Searching crystals of two elements for a chosen elastic constant C44

Here the question is which of 13 crystals of two elements reaches an elastic constant C44 of 24.3 GPa, within 2.0 GPa. We answer it by calculating one candidate after another with SevenNet-0 in SevenNet. Earlier calculations supply the mean nearest-neighbour distance for all candidates, and the table below lists them.

```json
[
  {"candidate": "Nb3Bi", "structure": "Pm-3n", "mean nearest-neighbour distance (Å)": 2.779},
  {"candidate": "YZn", "structure": "CsCl type", "mean nearest-neighbour distance (Å)": 3.102},
  {"candidate": "InBi2", "structure": "P6/mmm", "mean nearest-neighbour distance (Å)": 3.299},
  {"candidate": "LiGa2", "structure": "P6/mmm", "mean nearest-neighbour distance (Å)": 2.693},
  {"candidate": "ScAs", "structure": "rock salt", "mean nearest-neighbour distance (Å)": 2.747},
  {"candidate": "Al4Cd", "structure": "R-3m", "mean nearest-neighbour distance (Å)": 2.852},
  {"candidate": "AlCu", "structure": "CsCl type", "mean nearest-neighbour distance (Å)": 2.586},
  {"candidate": "AlRu", "structure": "CsCl type", "mean nearest-neighbour distance (Å)": 2.604},
  {"candidate": "GaRu3", "structure": "Cu3Au type", "mean nearest-neighbour distance (Å)": 2.703},
  {"candidate": "AuBi2", "structure": "fluorite", "mean nearest-neighbour distance (Å)": 3.062},
  {"candidate": "Si9C", "structure": "I-4", "mean nearest-neighbour distance (Å)": 2.152},
  {"candidate": "BaZn", "structure": "CsCl type", "mean nearest-neighbour distance (Å)": 3.567},
  {"candidate": "CuMo3", "structure": "R-3m", "mean nearest-neighbour distance (Å)": 2.667}
]
```

The choice follows a trend from earlier results for crystals of two elements: those with a larger mean nearest-neighbour distance mostly have a lower elastic constant C44. The search starts with InBi2, whose elastic constant C44 comes out at 2.8 GPa. The result falls short of the target. We turn to a crystal with a smaller mean nearest-neighbour distance, Al4Cd with 2.852 Å, and obtain 7.2 GPa. Too low, so we pick a crystal with a smaller mean nearest-neighbour distance. The choice is AlCu, at 2.586 Å, which gives 22.5 GPa. This crystal is the one the search looks for, so the search ends.